The task is to find, among 10 crystals of four elements, one whose effective electron mass is 0.37 mₑ within 0.07 mₑ. The effective electron mass comes from r2SCAN calculations in VASP, run for one candidate at a time.

Earlier calculations already provide the band gap of all candidates:

| candidate | structure | band gap (eV) |
|---|---|---|
| Mg5HgSe2S4 | Cm | 2.1 |
| CaHgSO | P6_3mc | 1.2 |
| Zn2Cd3Se2S3 | R3m | 1.2 |
| Ba2ZnB2O6 | R-3m | 4.5 |
| K2NaRhF6 | Fm-3m | 2.6 |
| Sr2MgPb2O7 | P-42_1m | 1.8 |
| CsLaSb2O7 | P4/mmm | 0.8 |
| LaYNb2O8 | P2 | 3.8 |
| MgZnCdS3 | P3m1 | 2.3 |
| ScTaPb2O6 | C2/m | 2.8 |

In earlier results for crystals of four elements, the band gap and the effective electron mass mostly rise together. A larger band gap therefore points to a larger effective electron mass, and that guides the choice.

For LaYNb2O8, the first candidate, the result is 1.88 mₑ.

The result is above the target, so I moved to a crystal with a smaller band gap, namely CaHgSO at 1.2 eV. It gives 0.22 mₑ.

The last result lies below the target. Going to a larger band gap, the choice is Sr2MgPb2O7 with 1.8 eV, giving 0.42 mₑ.

The value is acceptably close to 0.37 mₑ, which makes this crystal the answer.